## Finding the biaxial strain in the (0001) plane that gives AlGa3In2As6 (P3m1) a set density

Task: find the biaxial strain in the (0001) plane at which the density of AlGa3In2As6 (P3m1) reaches 5.233 g/cm³ within 0.006 g/cm³, using LDA calculations in CP2K. The calculations can be run at -0.5, 0, +0.5 and +1 % and at no other setting.

First, at 0 %, the result is 5.274 g/cm³. Because stretching a crystal usually lowers its density, a value that is too high calls for +0.5 %. Result: 5.235 g/cm³. The result is close enough to 5.233 g/cm³, so the search is complete after two runs.